**Screening crystals that contain chlorine by maximum zone-centre phonon frequency without LO shift**

Our aim is a crystal with a maximum zone-centre phonon frequency without LO shift of 186.66 cm⁻¹, within 9.00 cm⁻¹, among 13 crystals that contain chlorine. We calculate candidates one after the other with PET-MAD-S 1.6 in UPET 0.3.1. We already know the mean atomic mass of all candidates, as the following table shows.

```
candidate            mean atomic mass (u)
ScCu2N2Cl (P-6m2)                   39.25
Y2Cl3F3 (P-6m2)                     42.64
BaHfGeCl (R3m)                     105.98
K2AgWCl6 (Fm-3m)                    58.26
LiCl (wurtzite)                     21.20
Cs2YAgCl6 (P4/mmm)                  67.53
K4TaGaCl12 (R-3m)                   46.25
MgCuNCl (I-4m2)                     34.33
Y2PCl3 (P4/mmm)                     52.52
Na2Zr3Cl8 (R3m)                     46.40
BaNa4S2Cl2 (P4/mmm)                 40.48
Ag3SCl (R3)                         78.22
NaCuICl (P4/mmm)                    62.22
```

Among crystals that contain chlorine, a higher mean atomic mass mostly goes with a lower maximum zone-centre phonon frequency without LO shift, according to earlier results. The search uses this to pick candidates. For Y2PCl3, the first candidate, we get 250.94 cm⁻¹. The last value lies above the target, so the next candidate needs a higher mean atomic mass. We choose NaCuICl (62.22 u), which gives 195.50 cm⁻¹. This crystal meets the criterion, and the search closes.